BaCdPF (P4/nmm): finding the biaxial strain in the (001) plane that gives a chosen band gap

Using LDA in VASP, I searched for the biaxial strain in the (001) plane that brings the band gap of BaCdPF (P4/nmm) to 0.711 eV, within 0.020 eV. The settings are limited to 0, +1.5, +3 and +4.5 %, so any run has to use one of them.

I started at 0 %, which gave 0.965 eV. My first run used a setting at one end of the available range, and its value was already too high. That left only the settings on one side, so I ran +1.5 % next, which gave 0.843 eV. A linear estimate from the last two runs points to about +3.1 %. I used +3 %, the closest available setting, and it gave 0.711 eV. So +3 % is the setting I was looking for: it gives 0.711 eV. The search ended after three runs.